**A target minimum direct gap among crystals that contain sulfur**

The task is to find, among 10 crystals that contain sulfur, one with a minimum direct gap of 2.97 eV, give or take 0.10 eV. Each candidate is calculated in turn with r2SCAN in Quantum ESPRESSO 7.5. The geometries used here were relaxed in advance with PBE.

For every candidate, the mean atomic mass is already known:

<table>
<tr><th>candidate</th><th>structure</th><th>mean atomic mass (u)</th></tr>
<tr><td>TiSiS4</td><td>P2</td><td>34.0</td></tr>
<tr><td>NaNbS2</td><td>P6_3/mmc</td><td>45.0</td></tr>
<tr><td>LiHS</td><td>Pmc2_1</td><td>13.3</td></tr>
<tr><td>Ba2ZrS4</td><td>I4/mmm</td><td>70.6</td></tr>
<tr><td>Zn3HgS4</td><td>P3m1</td><td>65.6</td></tr>
<tr><td>Y2SO2</td><td>P-3m1</td><td>48.4</td></tr>
<tr><td>KYS2</td><td>R-3m</td><td>48.0</td></tr>
<tr><td>MgZn3S4</td><td>P-43m</td><td>43.6</td></tr>
<tr><td>LiS</td><td>P-62m</td><td>19.5</td></tr>
<tr><td>CdHgS2</td><td>P3m1</td><td>94.3</td></tr>
</table>

For crystals that contain sulfur, the mean atomic mass and the minimum direct gap tend to move in opposite directions. Earlier results show that a higher mean atomic mass mostly means a smaller minimum direct gap. The search follows that hint.

Starting with TiSiS4, we get 1.27 eV. The result falls short. We turn to a crystal with a lower mean atomic mass: LiHS, at 13.3 u. Its result is 3.92 eV. Following a straight line through the last two points leads to a mean atomic mass of about 20.7 u. Among the remaining crystals, LiS is closest, at 19.5 u. It yields 1.77 eV. The search ends here without a match. Judging by the results so far and the rule that guided the search, the wanted crystal should have a mean atomic mass between 13.3 u and 19.5 u. None of the untried candidates falls in that range. The closest result came from LiHS, with 3.92 eV.